## Tuning the share of In replaced by Ga to reach a chosen lattice parameter b for In4Te2SeS (single layer)

Task: find the share of In replaced by Ga that gave In4Te2SeS (single layer) a lattice parameter b of 6.83 Å, to within 0.02 Å. The calculations were done with r2SCAN in the unnamed plane-wave code. The available settings were 0, 25, 50, 75 and 100 %, and no calculations were made between or beyond them.

The first run, at 50 %, gave 6.93 Å. The value was too high. Since one run could not tell us the direction, we tried 75 % next and obtained 6.82 Å. With 6.82 Å at 75 %, the target of 6.83 Å was met after two runs.